# Selecting among crystals of four elements by effective hole mass

The runs below search 13 crystals of four elements for one with an effective hole mass of 1.26 mₑ, within 0.08 mₑ. Candidates are taken in turn, and each is calculated with optB88-vdW in SIESTA. The crystal structures used here had already been relaxed with r2SCAN before these calculations were run. Earlier calculations supply the band gap of the candidates, and the table below gathers these values.

```
candidate    structure  band gap (eV)
Ba2ZrTiO6       P4/mmm            1.8
TiSi2GeO8           P3            4.3
YScInN3           C2/m            0.9
HfSi2GeO8           P3            4.8
Li4TaNb3O12         R3            3.5
Y2Sc5InN8           Pm            0.4
Si2GeSnO8           P3            3.6
Y6ScInN8          C2/m            0.5
YScAlN3           C2/m            0.4
Zn3TeSeS          Imm2            1.2
TiSiSn2O8         P3m1            2.9
Ba3ZrTi2O9      P4/mmm            1.8
BaSrPt2O6        P-6m2            1.6
```

Among crystals of four elements, earlier results indicate that a larger band gap mostly goes with a larger effective hole mass, so the search was steered by the band gap of each candidate.

The search starts with HfSi2GeO8, whose effective hole mass comes out at 2.31 mₑ.

To bring the value down, the search turns to TiSiSn2O8, which has a smaller band gap of 2.9 eV. Its result is 2.78 mₑ.

The result for TiSiSn2O8 moved away from the target, against the rule of thumb, which shows that the band gap is not all that matters. The search continues from here. Since the value lies above the target, the search moves to a smaller band gap and takes Y2Sc5InN8 (0.4 eV), which yields 0.45 mₑ.

A straight line through the last two results puts the target at a band gap of about 1.3 eV. Of the candidates left, Zn3TeSeS comes closest, with 1.2 eV, and gives 0.25 mₑ.

With Zn3TeSeS, the result moved the wrong way despite the rule of thumb, so other factors besides the band gap play a part. The search is continued. Since the value lies below the target, the search moves to a larger band gap and takes Ba2ZrTiO6 (1.8 eV), which yields 1.24 mₑ.

This crystal is the one that was looked for, and the search stopped here.